Using FLEUR with PW91, I determine at which pressure the band gap of SrO (rock salt) is 3.28 eV, to within 0.01 eV. The crystal structures were relaxed beforehand with PBEsol. The set of settings I can compute is fixed to 0, 3, 6 and 12 GPa, and no other setting can be checked.

Run 1 is at 0 GPa. It gives 3.32 eV. 6 GPa is my second choice: the first run sat at one end of the available settings and returned a value that was too high, so the remaining options all lie on one side. The run with 6 GPa gives 3.28 eV. This is within the tolerance, so I stop here.